Finding the wanted Young's modulus among crystals that contain gallium

You want to know which of 9 crystals that contain gallium comes to a Young's modulus of 128 GPa, give or take 7 GPa. I work through them one at a time with PBEsol+D3 in SIESTA 5.4.2.

Here is the mean nearest-neighbour distance for each candidate, as known from earlier calculations.

<table>
<tr><th>candidate</th><th>mean nearest-neighbour distance (Å)</th></tr>
<tr><td>AlGaIn2O6 (P-6m2)</td><td>1.97</td></tr>
<tr><td>GaN (zinc blende)</td><td>1.95</td></tr>
<tr><td>GaP (zinc blende)</td><td>2.36</td></tr>
<tr><td>ZnGa2O4 (spinel)</td><td>1.97</td></tr>
<tr><td>GaAs (zinc blende)</td><td>2.45</td></tr>
<tr><td>Ga2TeSe (P-6m2)</td><td>2.50</td></tr>
<tr><td>MgGaInSe4 (R3m)</td><td>2.53</td></tr>
<tr><td>Ga4TeSe2S (P3m1)</td><td>2.46</td></tr>
<tr><td>Ga2TeSe (P3m1)</td><td>2.50</td></tr>
</table>

For crystals that contain gallium, earlier results show the Young's modulus mostly falling as the mean nearest-neighbour distance rises. I use this to pick the next candidate.

1. The first candidate is MgGaInSe4, with a Young's modulus of 30 GPa.
2. Too low, so I move to a smaller mean nearest-neighbour distance. GaP has 2.36 Å and comes out at 124 GPa.

This lies within the tolerance, so the search ends with this crystal after two runs.